Target: a density of 6.66 g/cm³ for Lu2YScO6 (R3), within 0.01 g/cm³. The biaxial strain in the (11-20) plane is varied in r2SCAN runs with VASP. Calculations can be done at -1, -0.5, 0, +0.5 and +1 % and at no other settings.

The first run, at 0 %, gives 6.75 g/cm³. Stretching a crystal usually lowers its density. With the current value too high, the next setting is +1 %, which yields 6.66 g/cm³. That is close enough to the target of 6.66 g/cm³, and the search stops after two runs.